The question here is which of 13 crystals of space group R3m has a maximum zone-centre phonon frequency without LO shift of 270.6 cm⁻¹, within 20.0 cm⁻¹. The maximum zone-centre phonon frequency without LO shift is calculated one candidate at a time with MACE-MPA-0 in MACE. The volume per atom of each candidate is already known from earlier calculations and is listed in the table below.

\begin{tabular}{lr}
\hline
candidate & volume per atom (Å³) \\
\hline
MgCdSe2 & 28.658 \\
GdAgS2 & 26.618 \\
InBSbAs & 23.890 \\
SiSn & 27.344 \\
Pb5Te4S & 44.190 \\
Al5SbAs4 & 24.449 \\
HfSnO3 & 14.898 \\
MgHfO3 & 14.129 \\
LiFeO2 & 10.050 \\
Zn5TeSeS3 & 22.657 \\
WGeC2 & 12.437 \\
AlFe3N4 & 10.082 \\
BaCaTi2O6 & 12.730 \\
\hline
\end{tabular}

Earlier results for crystals of space group R3m show that those with a larger volume per atom mostly have a lower value of the maximum zone-centre phonon frequency without LO shift. This was used to guide the choice of candidates.

1. The search starts with MgHfO3, which gives 650.6 cm⁻¹.
2. This is too high, so the next candidate has a larger volume per atom: MgCdSe2, with 28.658 Å³. It gives 266.2 cm⁻¹.

This is within the tolerance of the target, so this crystal is the one that was looked for.